**Identification of a crystal with a given formation energy among crystals that contain aluminium**

For 9 crystals that contain aluminium, the formation energy is not yet known. The crystal that reaches -0.99 eV/atom, within 0.04 eV/atom, is located by calculating the candidates successively with r2SCAN in the unnamed code.

Earlier calculations provide the volume per atom for every candidate. These values are given in the following table.

```
candidate       structure  volume per atom (Å³)
Al5AsN4               I-4                12.243
LaAl2As2            P-3m1                22.679
LuScAlBiO6             R3                12.143
AlInTlAs3              Cm                27.055
AlIn2BP4               Cm                20.476
Al3Co2Ru           P4/mmm                11.998
Sc3Al3Ga2B4N12         P3                 9.822
Al2NiPt           Heusler                13.161
Al4GaB7N12           P3m1                 7.829
```

Within crystals that contain aluminium, earlier calculations show that a higher formation energy mostly accompanies a larger volume per atom. Candidates are chosen with this in mind. The search begins with AlIn2BP4. Its formation energy is calculated to be -0.22 eV/atom. Since the value is too high, Al2NiPt is calculated next, its volume per atom (13.161 Å³) being smaller. The result is -0.86 eV/atom. On a linear estimate from the two most recent results, the target corresponds to a volume per atom near 11.675 Å³. The closest remaining candidate is Al3Co2Ru, at 11.998 Å³. Its result is -0.60 eV/atom. The result for Al3Co2Ru moved away from the target, contrary to the rule of thumb. The volume per atom is therefore not the only factor, and the search continues. Being too high, this result points to a crystal with a smaller volume per atom. The choice falls on Sc3Al3Ga2B4N12 (9.822 Å³), which yields -1.01 eV/atom. This crystal is the one sought, and the search concludes after four runs.